The search is for a crystal among 10 crystals of space group P-43m whose minimum optical phonon frequency is 131.33 cm⁻¹ within 4.00 cm⁻¹. Calculations with PBEsol in Quantum ESPRESSO are done for one candidate at a time. The mean atomic mass is already known for every candidate and is listed below.

```json
[
  {"candidate": "Zn4TeSe3", "mean atomic mass (u)": 78},
  {"candidate": "AlB3P4", "mean atomic mass (u)": 23},
  {"candidate": "KSrIn3P4", "mean atomic mass (u)": 66},
  {"candidate": "Mg3CdS4", "mean atomic mass (u)": 39},
  {"candidate": "Ga4As3P", "mean atomic mass (u)": 67},
  {"candidate": "CaZn3O4", "mean atomic mass (u)": 38},
  {"candidate": "Na2Cd3Te4", "mean atomic mass (u)": 99},
  {"candidate": "GaAl3As4", "mean atomic mass (u)": 56},
  {"candidate": "Cs4TiSe4", "mean atomic mass (u)": 99},
  {"candidate": "SrLiIn3P4", "mean atomic mass (u)": 63}
]
```

For crystals of space group P-43m, earlier results show that a higher mean atomic mass mostly goes with a lower minimum optical phonon frequency. This was used to guide the choice.

SrLiIn3P4 was calculated first and gives 59.59 cm⁻¹.

The value is too low. A candidate with a lower mean atomic mass, AlB3P4 at 23 u, was calculated next and yields 208.72 cm⁻¹.

A straight line through the last two results puts the target at a mean atomic mass of about 44 u. Of the remaining candidates, Mg3CdS4 comes nearest (39 u), and it gives 77.66 cm⁻¹.

From a straight line through the two most recent results, a mean atomic mass of about 32 u is expected to meet the target. CaZn3O4, with 38 u, is nearest among those left and yields 130.82 cm⁻¹.

This crystal is thus the one that was sought, found after four runs.